**Adjusting biaxial strain in the (001) plane to reach a target volume per atom in Sr2SnO4 (I4/mmm)**

The aim is to find the biaxial strain in the (001) plane that brings the volume per atom of Sr2SnO4 (I4/mmm) to 14.983 Å³, to within 0.040 Å³. Each run is a calculation with PBEsol in VASP 6.6.1. Calculations are available only at -2, -1, 0, +1 and +2 %.

The first run, at −1 %, gives 14.608 Å³. The value found up to this point is too low. Stretching a crystal usually gives it more volume, so the search moves to +1 %, where the result is 15.011 Å³. Since the value is now within the tolerance, no further runs are needed. The search took two runs in all. By interpolation between the runs, the setting for exactly 14.983 Å³ is about +0.86 %.